## Finding the biaxial strain in the (001) plane that gives TiSnS4 (Pc) a chosen density

The goal is the biaxial strain in the (001) plane at which TiSnS4 (Pc) has a density of 4.24 g/cm³, to within 0.01 g/cm³. Each run uses PBEsol in GPAW 26.7.0. The available settings are -1.2, 0, +1.2 and +2.4 %. No others can be computed.

At 0 %, the result is 4.29 g/cm³. The value so far is too high. Since stretching a crystal usually lowers its density, the next setting is +2.4 %. It gives 4.17 g/cm³. The linear estimate from the last two runs is about +1.0 %. We take +1.2 %, the nearest available, and obtain 4.23 g/cm³. This meets the target, 4.24 g/cm³, within the tolerance. The search took three runs.